The pressure at which the density of LiBr (rock salt) reaches 3.79 g/cm³, within 0.03 g/cm³, was determined from PW91 calculations performed with Quantum ESPRESSO 7.5. The available settings are restricted to 0, 1.5, 3 and 6 GPa.

The first calculation, performed at 0 GPa, yielded 3.45 g/cm³. The value obtained so far was too low. Since pressure raises the density, the search moved to 3 GPa, which gave 3.79 g/cm³. Agreement within the tolerance was thereby reached after two runs, and the search was ended.